Worked example: a target longitudinal speed of sound among crystals that contain cobalt

Exercise: which of 9 crystals that contain cobalt has a longitudinal speed of sound of 4.738 km/s, within 0.070 km/s? The longitudinal speed of sound is calculated with PET-OMat-S in UPET, one candidate at a time.

Known beforehand is the mean atomic mass of every candidate:

```
candidate	structure	mean atomic mass (u)
FeCo3B2	Fmm2	42.38
Fe14CoPd	Pm-3m	59.20
NbAl2Co	I-4m2	51.45
TiAl4Co6Mo	I4/mmm	50.45
Fe3CoNiPt	P4mm	80.04
Nb2CoCuSn2	P3m1	90.95
MnFeCoNi	Pmm2	57.10
CoPtSi2	Pmc2_1	77.55
CoNi3B2	Fmm2	42.77
```

Earlier results for crystals that contain cobalt show mean atomic mass and longitudinal speed of sound mostly moving in opposite directions: a higher mean atomic mass, a lower longitudinal speed of sound. The next candidate is chosen accordingly.

Candidate 1 is MnFeCoNi, which gives 5.410 km/s. Too high, so the next pick has a higher mean atomic mass: CoPtSi2, 77.55 u, giving 5.530 km/s. The value for CoPtSi2 is further off than before, against the rule of thumb. Mean atomic mass is not all that matters, and the search continues. To bring the value down, we choose a higher mean atomic mass. Nb2CoCuSn2 has 90.95 u and gives 4.765 km/s. The search ends here: this crystal is the one sought, after three runs.